The question was at which strain along [0001] under uniaxial stress the band gap of Mo2TeSeS2 (P3m1) would come to 0.331 eV, with a tolerance of 0.010 eV. Calculations with PBE+D3(BJ) in VASP were used to answer it. Runs were limited to -2, -1, 0, +1 and +2 %, and the answer was sought among these settings only.

A first run was made at +1 %. It gave 0.387 eV. This came out too high, but one run alone did not show the direction, so a second run followed at +2 %, giving 0.394 eV. Since the last step had moved away from the target, the next run was at -1 %, on the opposite side. The result was 0.268 eV. Because the runs at -1 % and +1 % lay on either side of the target, the calculation was repeated at 0 %, between them, giving 0.329 eV. That result was close enough to 0.331 eV, so the search stopped after four runs. By interpolating between the runs, we estimated that exactly 0.331 eV lay at about +0.03 %.